### Setting the mean nearest-neighbour distance of Al4Ir2Ru2Mo (P3m1) by varying the strain along [0001] under uniaxial stress

The aim of this part is to find the strain along [0001] under uniaxial stress at which the mean nearest-neighbour distance of Al4Ir2Ru2Mo (P3m1) reaches 2.479 Å, to within 0.001 Å, using CHGNet 0.3.0 calculations in the chgnet package. Only the settings -1.5, 0, +1.5 and +3 % were available for the runs.

The first run, at 0 %, gives 2.487 Å.

It is known that stretching a crystal usually moves its atoms apart. As the current value was too high, this pointed towards -1.5 %, and that run returned 2.480 Å. As this falls within the allowed deviation from 2.479 Å, the search stopped here, having taken two runs in total.